# On the pressure required for a chosen mean nearest-neighbour distance in GaInTe2 (I222)

This search looks for the pressure at which the mean nearest-neighbour distance of GaInTe2 (I222) equals 2.837 Å, with a tolerance of 0.003 Å. The calculations are done with r2SCAN in GPAW. No setting other than 0, 1, 2, 3 and 4 GPa is available for a run.

The search begins at 0 GPa, which gives 2.879 Å. So far the result is too high. It is known that pressure usually brings the atoms closer together. The search therefore moves to 1 GPa, which gives 2.864 Å. By a linear estimate from the two most recent runs, the target lies at about 2.8 GPa. At 3 GPa, the nearest available setting, the result is 2.836 Å. The search ends here, after three runs. The result is within the tolerance.